The task is to find, among 13 crystals that contain tungsten, one with a minimum direct gap of 1.769 eV, within 0.020 eV. Candidates are calculated one by one with G0W0@PBE in VASP. Structure relaxation was done separately, with r2SCAN+D3(BJ). Each candidate's mean atomic mass is already available. The table shows it:

```
candidate          mean atomic mass (u)
WMoSeS3 (Cm)                       75.8
W3MoTe2Se6 (Pmm2)                 114.7
W2SeS3 (P2_1/m)                    90.5
W2SeS3 (Pmm2)                      90.5
W4Se3S5 (Pm)                       94.4
W2Mo2Te5S3 (Pm)                   107.8
WMo3Se2S6 (Pm)                     68.5
WMoSe3S (Pm)                       91.5
W2TeSe2S (P3m1)                   114.2
WMoSe3S (P2_1/m)                   91.5
WTeSe (P6_3mc)                    130.1
WTeSe (P-3m1)                     130.1
WTeS (P6_3mc)                     114.5
```

Earlier work on crystals that contain tungsten links mean atomic mass to minimum direct gap. A higher mean atomic mass mostly comes with a smaller minimum direct gap. The choice of candidates follows this. The search begins with WMo3Se2S6. The result is 1.906 eV. The result is above the target, so we pick a crystal with a higher mean atomic mass. This is W2SeS3 (P2_1/m), with 90.5 u. It yields 1.887 eV. This is too high. The next candidate should have a higher mean atomic mass. W4Se3S5, at 94.4 u, gives 1.774 eV. The result matches the target within the tolerance. The search ends with this crystal after three runs.